Controlling the density of Nb3W3C5 (Cm) with the strain along [100] under uniaxial stress

To find the strain along [100] under uniaxial stress at which Nb3W3C5 (Cm) has a density of 11.249 g/cm³ (within 0.008 g/cm³), I ran PET-OMat-S calculations in UPET. Runs are restricted to the following settings: 0, +0.8, +1.6 and +2.4 %.

The first run, at 0 %, gives 11.357 g/cm³. So far the value is too high. The next setting follows from the fact that stretching a crystal usually lowers its density, which points to +1.6 %. Its result is 11.251 g/cm³. With this result inside the tolerance, the search is complete after two runs.